At which biaxial strain in the (001) plane does the minimum direct gap of Na2PtH4 (I4/mmm) come to 2.17 eV, within 0.01 eV? We run PBE calculations in CP2K to find out. A relaxation with PBEsol provides the crystal structures for these calculations. At present the workflow accepts just the settings -1, 0, +1 and +2 %.

We begin with a run at 0 %, which gives 2.08 eV.

We are below the target, but one result cannot show the direction. A second run at +2 % gives 2.17 eV.

The result matches 2.17 eV within the tolerance, and the search stops after two runs.